A target maximum zone-centre phonon frequency without LO shift sought within crystals that contain arsenic

From a set of 13 crystals that contain arsenic, a crystal with a maximum zone-centre phonon frequency without LO shift of 446.2 cm⁻¹ (tolerance 9.0 cm⁻¹) is sought. The calculations are carried out with PET-OMat-S in UPET 0.3.1, for one candidate at a time.

The mean atomic mass of each candidate is already known and is listed below.

```
candidate	mean atomic mass (u)
Ga4In4Sb5As3 (Pmm2)	98
Ga4InSb2As3 (Imm2)	86
LiHgAs (half-Heusler)	94
Al2GaAs3 (Cmcm)	58
B4Sb2AsP (Pm)	49
CaMgAsBr (Pmm2)	55
AlIn3As4 (P-43m)	84
AlGaIn2Sb3As (Cm)	96
Ba3AsN (Pm-3m)	100
Al4AsP3 (P3m1)	34
In5As2N3 (I-4m2)	77
Al8As5P3 (Pm)	43
TaAlAs (C2)	94
```

For crystals that contain arsenic, previous results show a tendency for the maximum zone-centre phonon frequency without LO shift to be lower where the mean atomic mass is higher. This is used to guide the search.

The initial calculation, for B4Sb2AsP, returns 725.0 cm⁻¹.

Too high, so LiHgAs is tried next, with a higher mean atomic mass of 94 u. Its result is 209.5 cm⁻¹.

A straight line through the last two results puts the target at a mean atomic mass of about 73 u. Among the remaining candidates, In5As2N3 comes nearest, with 77 u, and it gives 439.8 cm⁻¹.

The deviation from the target is within the tolerance, which identifies this crystal as the one sought.